The task is to find the pressure at which TlBi (CsCl type) has a Fermi velocity of 11.769 ×10⁵ m/s, to within 0.010 ×10⁵ m/s. Calculations with PBEsol, performed in GPAW, provide the answer. The setup permits calculations at 0, 0.5, 1 and 1.5 GPa, and no other values can be chosen.

The first run, at 0 GPa, gives 11.545 ×10⁵ m/s.

An extreme setting was tried first. Its result falls short of the target, which leaves settings on one side only. Next: 1 GPa, with 11.701 ×10⁵ m/s.

From the last two runs, a linear estimate gives about 1.44 GPa. The next run is made at 1.5 GPa, the setting closest to it, with the result 11.768 ×10⁵ m/s.

This agrees with the target of 11.769 ×10⁵ m/s within the tolerance, which concludes the search after three runs.

A complete list of the runs, given in the order in which they were performed, appears in the table below.

| pressure (GPa) | mean Fermi velocity (×10⁵ m/s) |
|---|---|
| 0 | 11.545 |
| 1 | 11.701 |
| 1.5 | 11.768 |